### Target minimum direct gap: a search over crystals of space group P6_3/mmc that contain oxygen

Which of 14 crystals of space group P6_3/mmc that contain oxygen has a minimum direct gap of 3.9 eV, within 0.1 eV? We compute the minimum direct gap one candidate at a time with PBEsol in VASP 6.6.1. The formation energy of each candidate is known from earlier calculations and listed below.

| candidate | formation energy (eV/atom) |
|---|---|
| YAlO3 | -3.36 |
| YGaO3 | -2.84 |
| Ba3SrTa2O9 | -3.08 |
| CsInO2 | -1.53 |
| AlInCd2O5 | -1.50 |
| Ba3Ta2PbO9 | -2.80 |
| AgBiO2 | -0.77 |
| Ba3Nb2PbO9 | -2.71 |
| ScZn2InO5 | -2.07 |
| Zn2Ga2O5 | -1.72 |
| Ba3Nb2SnO9 | -2.74 |
| ScAlCd4O7 | -1.85 |
| LaCuO2 | -2.36 |
| Mg4ScAlO7 | -2.98 |

For crystals of space group P6_3/mmc that contain oxygen, earlier results mostly pair a higher formation energy with a smaller minimum direct gap, and this guides the search.

For Ba3Nb2SnO9, the first candidate, the result is 1.9 eV.

Since the value is too low, we pick YAlO3 with its lower formation energy (-3.36 eV/atom) and obtain 3.9 eV.

This lies close enough to the target of 3.9 eV, which makes this crystal the answer.